## Computational search for a given volume per atom in crystals that contain barium

Among 11 crystals that contain barium, one with a volume per atom of 12.2 Å³, within 0.7 Å³, is sought. The volume per atom is calculated for one candidate at a time at the PET-OMAD-S level with UPET 0.3.1. Known values of the mean atomic mass are given for all candidates in the following table.

```
candidate      structure  mean atomic mass (u)
Ba3SbN          P6_3/mmc                109.55
BaTiAg2Sb4          P4mm                111.00
BaSn                Cmcm                128.02
Ba2CaMoO6           I4/m                 50.67
BaSrCu4O4          I-4m2                 54.31
BaMg2As2           P-3m1                 67.16
BaSrAl8           P4/mmm                 44.08
Ba2SrAl3Ge3H3         R3                 55.34
BaGa4             I4/mmm                 83.24
BaMg2SbAs           C2/m                 76.52
BaSrTi2O6         P4/mmm                 41.67
```

For crystals that contain barium, it is known from earlier results that the volume per atom is mostly larger where the mean atomic mass is higher. This relation is applied when candidates are chosen.

1. The first candidate, Ba3SbN, yields a volume per atom of 32.2 Å³.
2. The value exceeds the target, so a candidate with a lower mean atomic mass is chosen. For BaSrTi2O6 (41.67 u), 12.2 Å³ is obtained.

With this value, the target of 12.2 Å³ is reached, and this crystal was taken as the answer after two runs.